Calculations with r2SCAN, performed in VASP 6.6.1, were used to establish at which biaxial strain in the (0001) plane the in-plane stress of HfWN2 (P-6m2) came to 12.8 GPa within a tolerance of 2.0 GPa. No settings other than -2.4, -1.2, +1.2 and +2.4 % could be used for the runs.

At −1.2 %, the initial calculation yielded −8.5 GPa. The current value was too low, and because more stretching needs more tensile stress, the search turned to the side this implied. At +2.4 % the result was 13.2 GPa. As this was within the tolerance, the search stopped at that point. Exactly 12.8 GPa would be reached, by interpolation between the runs, at about +2.33 %.